# On locating a prescribed maximum zone-centre phonon frequency without LO shift among crystals of space group C2/c that contain oxygen

One of 14 crystals of space group C2/c that contain oxygen with a maximum zone-centre phonon frequency without LO shift of 1296.3 cm⁻¹, within a tolerance of 20.0 cm⁻¹, is sought. The candidates are calculated in turn with PBEsol, using VASP.

The table below lists the mean nearest-neighbour distance of the candidates, as obtained in earlier calculations.

| candidate | mean nearest-neighbour distance (Å) |
|---|---|
| GeO2 | 1.7372 |
| AsO2 | 1.8566 |
| Si2SnO6 | 1.6680 |
| Li2PbO3 | 2.1546 |
| LaNbO4 | 1.9737 |
| Li2TiO3 | 1.9809 |
| In2O3 | 2.0867 |
| Al2O3 | 1.7914 |
| SnO2 | 1.9725 |
| LiMgBO3 | 1.6056 |
| Ga2O3 | 1.8624 |
| Li2ZrO3 | 2.0770 |
| MgZnGe2O6 | 1.8060 |
| Ag2GeO2 | 1.9966 |

Among crystals of space group C2/c that contain oxygen, earlier results indicate that the maximum zone-centre phonon frequency without LO shift is mostly lower where the mean nearest-neighbour distance is larger. The candidates are selected with this in mind.

The search begins with Li2ZrO3, and its maximum zone-centre phonon frequency without LO shift is found to be 722.9 cm⁻¹.

To raise the result, a crystal with a smaller mean nearest-neighbour distance is required, and LiMgBO3, with 1.6056 Å, is selected. It gives 1288.1 cm⁻¹.

This crystal is therefore the one that was sought, and the search ends.